## Finding the share of Al replaced by Pb that gives Al4SnO8 (C2/m) the wanted distance to the site's neighbours

The goal is a distance to the site's neighbours of 1.9496 Å for Al4SnO8 (C2/m), within 0.0200 Å. We vary the share of Al replaced by Pb and calculate each setting with PET-OMat-S in UPET. We can run the calculations only at 0, 8.33, 12.5 and 25 %.

At 8.33 %, the first calculation yields 2.2526 Å. This is too high, and one run does not show which way to go, so we try 12.5 % next. It gives 2.2972 Å. We move away from the target, so the next run goes the other way, to 0 %, and yields 1.9567 Å. That is within the tolerance, so no further runs are needed.